**Screening films with (10-10) faces for a target ionisation energy**

This section searches 11 films with (10-10) faces for an ionisation energy of 7.75 eV, with a tolerance of 0.09 eV. The ionisation energy is calculated for each candidate in turn, with PBE0@PBE in GPAW. The crystal structures had been relaxed with PBE before these calculations.

For each candidate, the band gap is already known from earlier calculations:

\begin{tabular}{lrrr}
\hline
candidate & crystal structure & film & band gap (eV) \\
\hline
SiGe(10-10) & wurtzite & 3.4 Å, H-capped & 2.97 \\
MgTe(10-10) & P6\_3mc & 4.0 Å & 4.27 \\
GaN(10-10) & wurtzite & 11.2 Å & 3.30 \\
NaSrP(10-10) & P-62m & 20.0 Å & 1.87 \\
BN(10-10) & wurtzite & 13.3 Å & 6.04 \\
GaAs(10-10) & wurtzite & 10.5 Å & 2.19 \\
Al4InN5(10-10) & – & 14 Å, In at the surface & 2.43 \\
Ca2PbF6(10-10) & P-3m1 & 3.5 Å & 6.26 \\
ZnSe(10-10) & – & 10 Å, Se at the surface & 3.35 \\
Zn3TeSe2(10-10) & – & 10 Å, Te at the surface & 2.65 \\
ZnO(10-10) & wurtzite & 14.2 Å & 3.14 \\
\hline
\end{tabular}

Among films with (10-10) faces, a larger band gap has mostly gone with a higher ionisation energy in earlier results, and the search uses this as a guide.

The first candidate is NaSrP(10-10), with an ionisation energy of 3.52 eV.

To bring the value up, a crystal with a larger band gap is chosen: BN(10-10), at 6.04 eV. It gives 7.69 eV.

Since the value is within the tolerance, this crystal is the answer, and no further crystals need to be checked.